The question is which pressure brings the volume per atom of Ta2Nb3N5 (C2/m) to 10.391 Å³ within 0.010 Å³. It is answered by runs with PBEsol in VASP. Runs are possible only at 0, 2, 4 and 8 GPa.

The search starts at 0 GPa. The result is 10.517 Å³. So far the value is too high. It is known that pressure lowers the volume per atom. This points to 4 GPa as the next setting. The result is 10.395 Å³. This lies within the tolerance. The search ends after two runs.